The question here is at which biaxial strain in the (11-20) plane the volume per atom of ZnGeO3 (R-3) reaches 9.764 Å³, to within 0.030 Å³. We answer it with PBEsol calculations in VASP 6.6.1. The runs are restricted to -1.5, 0, +1.5 and +3 %. No other settings can be used.

We start at 0 %, which gives 9.940 Å³. So far the result is too high, and we know that stretching a crystal usually gives it more volume. That points to −1.5 % as the next setting. It gives 9.753 Å³. That is within the tolerance, and the search is complete.